Setting the volume per atom of TiMoGe2 (P-6m2) by adjusting the biaxial strain in the (0001) plane

Using GPAW 26.7.0 at the LDA level, I search for the biaxial strain in the (0001) plane that brings the volume per atom of TiMoGe2 (P-6m2) to 15.30 Å³, with a tolerance of 0.02 Å³. Only the settings 0, +0.8, +1.6 and +2.4 % could be computed, so the answer has to be chosen from among them.

The initial run at 0 % gives a value of 15.17 Å³.

At this point my result was too low. It is known that stretching a crystal usually gives it more volume, so the next setting I chose was +0.8 %, and it yielded 15.29 Å³. This is close enough to 15.30 Å³ to meet the tolerance, and I stopped there.